### Reaching a chosen lattice parameter a in HgPb2Se3 (P-3m1) by adjusting the pressure

Using MACE at the MACE-MPA-0 level, we search for the pressure that brings the lattice parameter a of HgPb2Se3 (P-3m1) to 4.2591 Å within 0.0070 Å. Within this study, simulations are restricted to 0, 1.5, 3 and 6 GPa.

We start at 6 GPa and obtain 4.1656 Å. At this stage the result is too low. It is known that pressure usually shortens the lattice parameters. The search therefore moves to 1.5 GPa, which yields 4.2614 Å. This value is within the tolerance, and the search stops here after two runs.